Sifting through crystals that contain bismuth in pursuit of a given formation energy

The task is to find, among 12 crystals that contain bismuth, one with a formation energy of -1.55 eV/atom, give or take 0.08 eV/atom. Candidates are calculated one by one with PBEsol in GPAW. The volume per atom of every candidate is known from earlier calculations and is listed here.

| candidate | structure | volume per atom (Å³) |
|---|---|---|
| ScRuBi2O6 | R3 | 12.717 |
| Bi2Sb2Te3Se3 | C2/m | 29.981 |
| TiAlBi2O6 | Fm-3m | 11.400 |
| PtBi | NiAs type | 22.579 |
| Cu2AuBi | F-43m | 17.563 |
| Bi3Sb | Pm | 33.434 |
| AlBiO4 | P3_221 | 15.440 |
| NbFeBi | half-Heusler | 18.083 |
| Y5Bi3 | P6_3/mcm | 27.931 |
| Sc2TiBiO6 | R3 | 12.270 |
| MnRu2BiO6 | R3 | 11.271 |
| Li4Mg4Bi3As | P-43m | 24.034 |

Previous results for crystals that contain bismuth suggest a useful rule: where the volume per atom is larger, the formation energy is mostly higher too. The search makes use of this.

1. For PtBi, the first crystal calculated, the formation energy is -0.27 eV/atom.
2. To bring the value down, the next choice has a smaller volume per atom: Sc2TiBiO6, at 12.270 Å³, giving -2.80 eV/atom.
3. A linear estimate from the two latest results places the target at about 17.363 Å³ in volume per atom. Cu2AuBi, at 17.563 Å³, is the closest remaining candidate, giving 0.28 eV/atom.
4. A straight line through the last two points suggests a volume per atom near 14.418 Å³. Of those left, AlBiO4 (15.440 Å³) comes closest, and yields -1.50 eV/atom.

This is the crystal being sought, so the search ends here.